So, for Zr4Se7S (single layer), we're looking for the biaxial strain in its plane where the minimum direct gap comes out at 0.24 eV, within 0.03 eV. Each run is a WC calculation in GPAW with local orbitals. These calculations start from structures relaxed earlier with another method, namely PBE. Before guessing, remember that the setting can only be -1.5, 0, +1.5 and +3 %, because those are the runs we are able to do.

Our first run is at 0 %, and it returns 0.41 eV. Since the value is above the target and one run doesn't show the direction, we add a second run at +1.5 %, which gives 0.59 eV.

A straight line through the last two runs hits the target at about -1.4 %. The nearest available setting is -1.5 %, and there we get 0.22 eV. So we are within the tolerance of the target and can stop here.

To keep track, the table below lists every run in the order we made them.

| strain (%) | minimum direct gap (eV) |
|---|---|
| 0 | 0.41 |
| 1.5 | 0.59 |
| -1.5 | 0.22 |